The aim was to find the strain along [0001] under uniaxial stress at which the density of Fe3Co2Pd2 (R3m) came to 10.148 g/cm³, within 0.004 g/cm³. The runs used LDA in VASP. Only a fixed set of settings was available for the simulations: -3.6, -2.4, -1.2 and 0 %.

A first calculation at 0 % yielded 10.080 g/cm³. The value so far was too low. Since stretching a crystal usually lowers its density, the next run used −2.4 %, which gave 10.146 g/cm³. That settled it. The result lay within the tolerance, and two runs had been enough.